The task is to find which of 11 point defects in crystals that contain gallium has a maximum gap near the Fermi level of 1.357 eV, within 0.040 eV. The maximum gap near the Fermi level is computed with PBEsol in VASP 6.6.1, one candidate at a time.

From earlier calculations, the distance to the site's neighbours of each candidate is already known:

\begin{tabular}{lrrr}
\hline
candidate & crystal structure & defect & mean distance to neighbours (Å) \\
\hline
Al5GaSb6 & Pm & Mg-doped, cell of 24 atoms & 2.7545 \\
AlGa2Sb3 & I-4m2 & Si-doped, −1\% biaxial strain in the (001) plane, cell of 30 atoms & 2.6214 \\
Ga3InAs2P2 & R3m & Ge-doped, cell of 32 atoms & 2.4485 \\
Ga2InAsP2 & P3m1 & Se-doped, cell of 24 atoms & 2.6315 \\
Al2Ga3InP6 & Pmm2 & Pb-doped, cell of 24 atoms & 2.6527 \\
Al2GaIn3N6 & Cm & Mg-doped, cell of 36 atoms & 2.0965 \\
AlGa2N3 & Cm & 16.7\% C & 1.9991 \\
Sc2Ga3InN6 & Pm & Al-doped, cell of 24 atoms & 2.1052 \\
AlGa2As2P & Pm & Si-doped, cell of 24 atoms & 2.4051 \\
AlGaB2N4 & Cm & In-doped, cell of 32 atoms & 2.0142 \\
AlGaIn2P4 & P-4m2 & 25\% Sn & 2.5479 \\
\hline
\end{tabular}

For point defects in crystals that contain gallium, previous results indicate that the maximum gap near the Fermi level mostly falls as the distance to the site's neighbours rises: a larger distance to the site's neighbours tends to mean a smaller maximum gap near the Fermi level. The choice of candidate follows this trend.

Starting with AlGaIn2P4 with 25% Sn, we obtain 1.030 eV. Too low. We move to a crystal with a smaller distance to the site's neighbours, namely Ge-doped Ga3InAs2P2 (2.4485 Å), which gives 0.231 eV. Ge-doped Ga3InAs2P2 did not follow the rule of thumb and moved the result away from the target. We continue, keeping in mind that distance to the site's neighbours is not the whole story. To bring the value up toward the target, we try a smaller distance to the site's neighbours. Mg-doped Al2GaIn3N6, at 2.0965 Å, gives 0.941 eV. The result falls short, so we pick AlGa2N3 with 16.7% C, with a smaller distance to the site's neighbours of 1.9991 Å. Its result is 1.358 eV. This is close enough to the target, and the search among the candidates ends here after four runs.